Among 14 crystals of space group P6_3/mmc, the search looks for a mean nearest-neighbour distance of 2.828 Å, within 0.030 Å. Each candidate receives its own calculation with PBE+D3(BJ) in VASP. Each candidate comes with a known mean atomic mass, given below.

```
candidate,mean atomic mass (u)
HgBiO2,110.4
NbSe2,83.6
TaTe2,145.4
AuHg3,199.7
PdS2,56.8
W3MoSe8,106.6
VSbS4,50.2
ZrTe2,115.5
CuS2,42.6
Mg2NbTe2,79.3
IrS2,85.4
InTe,121.2
CuSe,71.3
ZnS,48.7
```

Among crystals of space group P6_3/mmc, a higher mean atomic mass mostly goes with a larger mean nearest-neighbour distance, according to earlier results. The search uses this to choose candidates.

PdS2 comes first and gives 2.216 Å.

The result falls short of the target. The search moves to a higher mean atomic mass and takes InTe (121.2 u), which gives 2.825 Å.

This matches the target of 2.828 Å, and the search ends after two runs.